Among 10 point defects in crystals that contain gallium, I looked for one with a defect formation energy of 2.91 eV, within 0.10 eV, calculating one at a time with r2SCAN in VASP. Earlier calculations already give the maximum shift of a host atom of every candidate, listed below.

| candidate | crystal structure | defect | max. shift of a host atom (Å) |
|---|---|---|---|
| CaGa2Sb2 | R-3m | Ca vacancy, cell of 34 atoms | 0.077 |
| Ga4In2As3P3 | Cm | As-on-In antisite (next to 4 As), cell of 24 atoms | 0.108 |
| Be2AlGaIr4 | R-3m | Be-on-Ga antisite, cell of 32 atoms | 0.057 |
| AlGa2InO6 | R3 | In-on-Al antisite, cell of 40 atoms | 0.229 |
| AlGaInSb2As | Pm | As-on-Sb antisite (site 2 of 4), cell of 24 atoms | 0.146 |
| AlGa4In3N8 | Pm | Al-on-Ga antisite (site 2 of 4), cell of 32 atoms | 0.057 |
| GaCuS2 | I-42d | Cu interstitial, cell of 33 atoms | 0.203 |
| GaInO3 | R3c | In-on-Ga antisite, cell of 40 atoms | 0.147 |
| Ga2In2AsP3 | R3m | P-on-As antisite, cell of 32 atoms | 0.065 |
| AlGaS3 | Cm | Al interstitial, cell of 31 atoms | 2.104 |

To choose, I relied on what earlier results show for point defects in crystals that contain gallium: where the maximum shift of a host atom is larger, the defect formation energy is mostly higher too.

I started with the In-on-Ga antisite in GaInO3, which gave 0.93 eV. Since the result was too low, I moved to a crystal with a larger maximum shift of a host atom, the In-on-Al antisite in AlGa2InO6 (0.229 Å), and got 4.32 eV. The value was above the target. Going to a smaller maximum shift of a host atom meant the Cu interstitial in GaCuS2, at 0.203 Å, which gave 2.89 eV. That matches the target of 2.91 eV, so the search among the crystals ended here after three runs.